The task: find, among 12 films with (11-20) faces that contain oxygen, one with an electron affinity of 5.156 eV, to within 0.200 eV. Each candidate is calculated separately with PBEsol in Quantum ESPRESSO. Here is the band gap for each candidate, taken from earlier calculations.

```
candidate         crystal structure    film  band gap (eV)
ScInO3(11-20)                  P3m1  11.8 Å          2.159
CdO(11-20)                 wurtzite   7.2 Å          0.698
AlGaO3(11-20)                   R3m   6.2 Å          2.383
AlInO3(11-20)                   R3m   4.9 Å          1.226
MgZnCd2O4(11-20)               P3m1   6.8 Å          0.961
ZnGaTlO4(11-20)                 R3m   8.5 Å          0.526
NaLaO2(11-20)                  R-3m   7.3 Å          2.441
KClO3(11-20)                    R3m   5.7 Å          5.566
LaOF(11-20)                    R-3m   8.0 Å          3.695
La2MgTiO6(11-20)                R-3  11.1 Å          3.189
YScO3(11-20)                    R3c  11.1 Å          3.715
Al2O3(11-20)                    R3m  10.6 Å          3.367
```

We use a trend from earlier results. In films with (11-20) faces that contain oxygen, the electron affinity is mostly smaller when the band gap is larger. The first candidate is Al2O3(11-20). Its electron affinity comes out at 3.379 eV. Too low. We move to a smaller band gap and pick ScInO3(11-20), whose band gap is 2.159 eV. This gives 3.073 eV. The result for ScInO3(11-20) moved away from the target. This goes against the rule of thumb. So band gap is not all that counts. The search goes on. Since the result is too low, we choose a crystal with a smaller band gap. This is ZnGaTlO4(11-20), at 0.526 eV. Its result is 5.417 eV. A straight line through the last two results puts the target at a band gap of about 0.708 eV. Of the remaining candidates, CdO(11-20) comes nearest (0.698 eV). It gives 5.287 eV. This is the crystal we wanted. It took four runs.